Here the target is a density of 5.461 g/cm³ for Sr2TiRuO6 (P4/mmm), within 0.020 g/cm³, and the quantity we vary is the biaxial strain in the (100) plane. Calculations are done with r2SCAN in VASP. Keep in mind that calculations are available only at 0, +1.2, +2.4 and +3.6 %, so the answer has to be one of these settings.

The calculation at +1.2 % comes out at 5.667 g/cm³. So far the result is too high. Recall that stretching a crystal usually lowers its density. Following that, we try +3.6 % next and obtain 5.467 g/cm³. The result lies within the tolerance, and we are done.